Among 8 crystals that contain tungsten, one with a formation energy of 0.4485 eV/atom, within 0.0200 eV/atom, was sought. Candidates were calculated one after another with rev-vdW-DF2, using VASP 6.6.1. Values of mean nearest-neighbour distance from earlier calculations were available for all candidates and are given below.

| candidate | mean nearest-neighbour distance (Å) |
|---|---|
| WMo2Te6 (P3m1) | 2.7332 |
| WS2 (R3m) | 2.4150 |
| WGe2 (I4/mmm) | 2.6903 |
| WMoS6 (P4cc) | 2.1973 |
| WMoBr2N2 (P-6m2) | 2.3588 |
| WSbI (P-6m2) | 2.8095 |
| WGeSeS3 (P3m1) | 2.4479 |
| WMo3Te3Se3S2 (Pm) | 2.5442 |

For crystals that contain tungsten, earlier results indicated that the formation energy was mostly higher where the mean nearest-neighbour distance was larger. This rule guided the search.

WGe2 was calculated first. Its formation energy was 0.0713 eV/atom. The value lay below the target, so WSbI, with a larger mean nearest-neighbour distance (2.8095 Å), followed. It gave 0.4546 eV/atom. The search ended here, since this was the crystal that had been sought.